**Determination of the share of P replaced by As at which AlB2SbP2 (P3m1) attains a specified bulk modulus**

The aim is a bulk modulus of 98.59 GPa (tolerance 0.60 GPa) for AlB2SbP2 (P3m1), to be reached by adjusting the share of P replaced by As. All runs are carried out with the unnamed plane-wave code at the PBEsol level. Runs are limited to the following settings: 0, 25, 50, 75 and 100 %.

A first calculation is made at 100 %, with the result 95.16 GPa.

At the outermost setting used in the first run, the value came out too low, which leaves only the settings on one side. Of these, 75 % is taken next and gives 98.51 GPa.

The result agrees with the target, 98.59 GPa, to within the tolerance. The search is therefore stopped.